We want the share of In replaced by Sc that brings the density of Al2GaInP4 (Pm) to 3.33 g/cm³, give or take 0.03 g/cm³. Calculations with LDA, run in CP2K, are used to find it. Only 0, 33.3, 66.7 and 100 % are on offer as run settings.

A first calculation at 0 % comes out at 3.57 g/cm³.

Value too high on the first run, at the limit of the range. With only one side left to try, 33.3 % is the obvious next step. It returns 3.34 g/cm³. This meets the target of 3.33 g/cm³ to within the tolerance, and the search ends.